The task is to find the biaxial strain in the (001) plane at which Si2GeSn (Pmm2) has a density of 4.258 g/cm³, to within 0.007 g/cm³. The answer is sought through LDA calculations in GPAW. Only the settings 0, +1, +2 and +3 % may be used for the runs.

The first calculation, at 0 %, yields 4.398 g/cm³. It is known that stretching a crystal usually lowers its density. With the current value too high, the appropriate next setting is therefore +1 %, giving 4.349 g/cm³. From the last two runs, a linear estimate puts the target at about +2.9 %. At +3 %, the nearest setting to this, the result is 4.260 g/cm³. The result meets the target within the tolerance, and the search stops here, after three runs.